Using UPET 0.3.1 with PET-MAD-S 1.6, we look for the pressure at which the mean nearest-neighbour distance of Na2MgC2O6 (R-3) comes to 1.5300 Å, to within 0.0010 Å. Runs are possible only at 0, 2.5, 5 and 7.5 GPa.

Starting at 0 GPa yields 1.5459 Å. It is known that pressure usually brings the atoms closer together. With the current value too high, that points to 5 GPa, and the run there gives 1.5301 Å. The target of 1.5300 Å is met within the tolerance, and the search is complete after two runs.